# Finding the share of Co replaced by Ni at which AlCo (CsCl type) reaches a target mean nearest-neighbour distance

The aim of this numerical experiment is to find the share of Co replaced by Ni at which the mean nearest-neighbour distance of AlCo (CsCl type) reaches 2.4914 Å, within 0.0010 Å, using PET-OMat-S calculations in UPET 0.3.1. Within the present set of calculations, the setting can take only the values 0, 25, 50, 75 and 100 %, and values in between are not accessible.

The first run, at 75 %, gives 2.4942 Å.

This value is too high, and since a single run does not show which way to go, a second run is made at 50 %. It gives 2.4873 Å.

The search ends without a setting that satisfies the tolerance. Settings 50 % and 75 % are neighbours and their results enclose the target of 2.4914 Å, yet both miss it by more than allowed. Interpolating linearly between them places the target near 65 %, while the closest actual result, 2.4942 Å, belongs to 75 %.